Finding a crystal with a given minimum direct gap among crystals that contain antimony

The search ran over 14 crystals that contain antimony, looking for a minimum direct gap of 4.0 eV within 0.1 eV. Candidates were calculated one after another with HSE06 in VASP 6.6.1. The structures we used had already been relaxed with PBEsol, a different method from the one used here. This was the mean atomic mass we already knew for each candidate:

```
candidate   structure  mean atomic mass (u)
ScPb2SbO6      P4/mmm                    68
NaMgSb         P4/nmm                    56
Ca3SbN          Pm-3m                    51
Al4GaSb5          R3m                    79
Ga2InSbAs2      I-4m2                    88
PbSb2O6         P-31m                    61
Al4SbAs2P          Pm                    51
In4Sb3As        P-43m                   112
Al6Sb5As           Pm                    70
Al2GaSb3         Imm2                    81
AlGaIn2Sb4       Pmm2                   102
ScSbO4       I4_1/amd                    38
AlGa3SbP3        P3m1                    56
CrSbO3            R3c                    44
```

For crystals that contain antimony, earlier results suggested that when the mean atomic mass was higher, the minimum direct gap was mostly smaller. That steered the choice.

We started with Al6Sb5As, which gave 1.4 eV. The value was too low. Next came ScSbO4, a crystal with a lower mean atomic mass (38 u), and it gave 3.9 eV. This was the crystal we wanted, so we stopped there.